The task is to pick out, from 10 crystals that contain strontium, a crystal whose Young's modulus is 71.8 GPa within 2.0 GPa. Each candidate is calculated in turn with PET-OMAD-S, using UPET. For reference, these are the mean nearest-neighbour distances of the candidates, known from earlier calculations:

| candidate | structure | mean nearest-neighbour distance (Å) |
|---|---|---|
| Ba3SrBi2 | Immm | 3.57 |
| Sr2Ca | C2/c | 4.02 |
| BaSrPt2As2 | P-3m1 | 2.77 |
| SrW2PbO8 | I-4 | 1.93 |
| Sr3Zn6Sb2As4 | C2/m | 2.65 |
| BaSr3Li4P4 | C2/m | 2.74 |
| Sr3Ca3Zn2Au2 | Amm2 | 3.08 |
| SrYPb6 | Fm-3m | 3.45 |
| SrCaZnWO6 | Pc | 2.03 |
| SrAs2S6 | P-31m | 2.43 |

The choice was guided by earlier results for crystals that contain strontium, where those with a larger mean nearest-neighbour distance mostly had a lower Young's modulus.

I started with Sr2Ca, which gave 17.9 GPa. Since the result is below the target, I moved to a smaller mean nearest-neighbour distance and took Sr3Ca3Zn2Au2 (3.08 Å), which gave 35.7 GPa. That is too low, so the next candidate has a smaller mean nearest-neighbour distance: SrAs2S6, with 2.43 Å. It gave 45.4 GPa. The value is too low, so the next choice was SrW2PbO8, whose mean nearest-neighbour distance is smaller at 1.93 Å. It came out at 70.4 GPa. That matches the target of 71.8 GPa within the tolerance, so this is the crystal I was looking for. It took four runs to find it.